The task is to find the biaxial strain in the (0001) plane that brings the in-plane stress of CoAg3 (P-6m2) to 3.9 GPa within 0.5 GPa. To this end, calculations were performed with EAM in LAMMPS. The runs are restricted to -2, -1, +1 and +2 %, and no other settings are available.

The initial run was made at +1 % and produced 2.1 GPa.

Because more stretching needs more tensile stress, a value that is too low indicates which side of the range to pursue. The run at +2 % was chosen on that basis and yields 3.8 GPa. The tolerance is met, and the search is accordingly closed.